At which pressure does the density of Ti3Co3Si2Ge (P-62m) reach 6.643 g/cm³, within 0.020 g/cm³? PBEsol calculations in VASP are used to find out. Runs are available only at 0, 3, 6 and 12 GPa.

At 0 GPa, the starting point, the result is 6.458 g/cm³. Because pressure raises the density, a value that is too low calls for a move toward 3 GPa. That run gives 6.555 g/cm³. The last two results, joined by a straight line, point to about 5.7 GPa. We run the nearest available setting, 6 GPa, and obtain 6.647 g/cm³. The run at 6 GPa gives 6.647 g/cm³, which meets the target. In total, three runs were needed.